A target longitudinal speed of sound and where to find it among crystals that contain sulfur

Among 13 crystals that contain sulfur, one is sought whose longitudinal speed of sound is 4.3 km/s within 0.1 km/s. Calculations with PBEsol in VASP are run on one candidate after another.

The mean atomic mass of each candidate is known in advance and listed here.

| candidate | structure | mean atomic mass (u) |
|---|---|---|
| NbSF2 | P4/mmm | 41 |
| RbNaS3 | Cmc2_1 | 41 |
| Pb2SeS | Pmn2_1 | 131 |
| CuAsS2 | P3m1 | 51 |
| Al2S3 | Cc | 30 |
| Na2HgSnSe3S | Cm | 79 |
| ScCdPS | R3m | 55 |
| TaS4 | P4/mcc | 62 |
| Cd3SnS4 | P4/mmm | 73 |
| Be2Cd3Se4S | I-4m2 | 70 |
| Mg3CdSeS3 | P3m1 | 45 |
| ZnCd2HgS4 | P-4m2 | 77 |
| Li2NbAgS4 | P-42m | 43 |

Earlier results for crystals that contain sulfur show that those with a higher mean atomic mass mostly have a lower longitudinal speed of sound. We use this to choose the next candidate. Candidate one is ScCdPS, which gives 4.6 km/s. The last result sits above the target. Next comes TaS4, with its higher mean atomic mass of 62 u, and it gives 5.2 km/s. This time the mean atomic mass misled, and the result for TaS4 moved away from the target. The search goes on. Since the result is too high, we turn to Na2HgSnSe3S, which has a higher mean atomic mass (79 u). It gives 2.8 km/s. Drawing a straight line through the last two results, the target should lie near a mean atomic mass of 68 u. The closest remaining candidate is Be2Cd3Se4S (70 u), which gave 4.3 km/s. That matches 4.3 km/s within the tolerance, so this is our crystal.